## Finding the biaxial strain in the (0001) plane at which TiSnPb2O6 (R3m) reaches a target strain normal to the plane

Which biaxial strain in the (0001) plane gives TiSnPb2O6 (R3m) a strain normal to the plane of 0.78 %, within 0.10 %? Runs with PET-OMAD-S in UPET are carried out until this is settled. Runs are available at -2, -1, +1 and +2 % and at no other settings.

Starting at -2 %, the value comes out as 1.54 %. The value obtained so far is too high. Since a crystal that is stretched in a plane usually gets thinner across it, the next run uses -1 %, which gives 0.73 %. With this value the target of 0.78 % is met within the tolerance, and the search is finished.